**Selecting from crystals that contain silver by density**

One at a time, 12 crystals that contain silver are calculated with MACE-MPA-0 in MACE until one has a density of 4.854 g/cm³, within 0.300 g/cm³.

The candidates and their known mean atomic mass are as follows:

```
candidate           mean atomic mass (u)
Cs2AgPCl6 (Fm-3m)                  61.74
AgAsO3 (R-3c)                      46.16
Li2NbAgO4 (P-6m2)                  34.83
Co5Cu2Ag (Pm)                      66.20
Lu4Ag2AuIr (R-3m)                 163.10
AgAuPdSn (R-3m)                   132.49
BaHfAg2O4 (C2/m)                   74.44
AgGeBO4 (I-4)                      36.47
Mn2InAgTe4 (I-42m)                105.37
Li4InAg2Bi (R3m)                   70.91
Sr2AgO4 (I4/mmm)                   49.59
Ta2Ag3 (I4/mmm)                   137.10
```

Earlier results for crystals that contain silver show that those with a higher mean atomic mass mostly have a higher density. This guides the choice.

First comes Li2NbAgO4, which gives 4.359 g/cm³.

Too low. Moving to a higher mean atomic mass, the next candidate is AgGeBO4 (36.47 u), which yields 4.860 g/cm³.

Being close enough to 4.854 g/cm³, this crystal ends the search.